## Matching a chosen maximum zone-centre phonon frequency without LO shift within a set of crystals of two elements

We calculate the maximum zone-centre phonon frequency without LO shift of 10 crystals of two elements with MACE-MPA-0 in MACE 0.3.16, one candidate at a time, until one comes within 20.0 cm⁻¹ of 172.6 cm⁻¹.

Each candidate's mean nearest-neighbour distance is known from previous calculations and is listed below.

| candidate | structure | mean nearest-neighbour distance (Å) |
|---|---|---|
| CoCu | P-3m1 | 2.4753 |
| SiSn | rock salt | 2.8112 |
| MoN | WC type | 2.1719 |
| Fe7Ni2 | P-31m | 2.5261 |
| InBi5 | P-62m | 3.4914 |
| MgSn3 | Cu3Au type | 3.3266 |
| TiH | P4_2/mmc | 1.8674 |
| TaW3 | Pm-3n | 2.6325 |
| Ge7Pb | Pmm2 | 2.5101 |
| Ge5Sn7 | P3m1 | 2.6558 |

For crystals of two elements, earlier calculations suggest that as mean nearest-neighbour distance rises, maximum zone-centre phonon frequency without LO shift tends to fall. The choice of the next candidate follows this trend.

1. To begin, we calculate CoCu and obtain 246.5 cm⁻¹.
2. We need to come down, so we try Fe7Ni2, whose mean nearest-neighbour distance of 2.5261 Å is larger. The calculation gives 199.2 cm⁻¹.
3. That is too high, so we move to a crystal with a larger mean nearest-neighbour distance: TaW3, at 2.6325 Å. It gives 164.9 cm⁻¹.

This crystal meets the target within the tolerance. The search took three runs in total.